At which biaxial strain in the (111) plane does Fe5Co3 (Im-3m) reach a strain normal to the plane of -0.8 %, within 0.2 %? EAM calculations in LAMMPS answer this. Runs are possible only at -3, -1.5, +1.5 and +3 %.

A first run at -3 % yields 2.1 %. The value is too high. Since a crystal that is stretched in a plane usually gets thinner across it, the next setting is +1.5 %, which gives -0.8 %. The target of -0.8 % is met within the tolerance, and the search stops here.